**Setting the volume per atom of Ga3Pt5 (Cmmm) by varying the pressure**

Using PBE in GPAW 26.7.0, we search for the pressure at which the volume per atom of Ga3Pt5 (Cmmm) equals 14.323 Å³, give or take 0.050 Å³. Since calculations could be done at 0, 5, 10 and 15 GPa only, the question must be answered among these values.

Starting at 5 GPa, we find 14.919 Å³. With the value too high, the relevant fact is that pressure lowers the volume per atom. Accordingly the next run uses 15 GPa, giving 14.318 Å³. This lies within the tolerance, so 14.323 Å³ counts as reached after two runs in total.